**Targeting a given elastic constant C33 within crystals that contain bismuth**

The search covers 11 crystals that contain bismuth, looking for an elastic constant C33 of 92.24 GPa with a tolerance of 5.00 GPa. Each candidate is calculated separately with MACE-MPA-0 in MACE. Earlier calculations provide the volume per atom of all candidates, as summarized below.

| candidate | structure | volume per atom (Å³) |
|---|---|---|
| SrCd2Bi2 | P-3m1 | 33.142 |
| AlInBiAs | P3m1 | 30.830 |
| KLiNbBiO6 | R3 | 13.847 |
| Ca3BiAs2P | P-6m2 | 35.851 |
| AuBi4 | P4/nbm | 29.968 |
| Al2BiAs | P-4m2 | 27.836 |
| ScTi2BiO6 | R3 | 12.065 |
| LiCo6Bi4 | P-6m2 | 17.087 |
| ScRu2BiO6 | R3 | 12.326 |
| GaInBi2O6 | P-6m2 | 14.728 |
| ScBiSO2 | I4mm | 15.897 |

The choice is guided by earlier results for crystals that contain bismuth: in these, a larger volume per atom mostly comes with a lower elastic constant C33.

The first candidate is AlInBiAs, with an elastic constant C33 of 76.64 GPa. The value is too low, which points to a smaller volume per atom. The next candidate, Al2BiAs at 27.836 Å³, gives 80.36 GPa. Following a straight line through the two latest results, the target lies at a volume per atom near 18.275 Å³, so LiCo6Bi4 (17.087 Å³), the nearest remaining candidate, is tried and gives 96.96 GPa. The search therefore ends here, with this crystal as the one sought.